The bulk modulus of 12 crystals of space group Imm2 is calculated one candidate after another with r2SCAN in VASP, until one is within 1 GPa of 72 GPa.

For each candidate, the formation energy is already known from earlier calculations and is shown in the table.

| candidate | formation energy (eV/atom) |
|---|---|
| AlGa2As2P | -0.54 |
| CdHg4Se5 | -0.34 |
| Ga2InAs2P | -0.44 |
| In3SbAsP | -0.30 |
| Ga3SbAsP | -0.35 |
| In3AsP2 | -0.37 |
| Al2InSb3 | -0.25 |
| Ga3AsP2 | -0.50 |
| CdHg4Te5 | -0.26 |
| CdHg4S5 | -0.31 |
| Al3Sb2As | -0.36 |
| Al3SbAsP | -0.49 |

For crystals of space group Imm2, earlier results indicate that the bulk modulus is mostly lower when the formation energy is higher. This rule guided the next choice.

Ga3AsP2 is calculated first. Its bulk modulus is 84 GPa. The value is above the target, and In3AsP2, with a higher formation energy of -0.37 eV/atom, is tried next. It gives 64 GPa. From the last two results, a linear estimate gives roughly -0.42 eV/atom for the formation energy. The candidate left that comes nearest is Ga2InAs2P (-0.44 eV/atom). It gives 71 GPa. The result matches the target of 72 GPa, so this is the crystal sought. The search took three runs.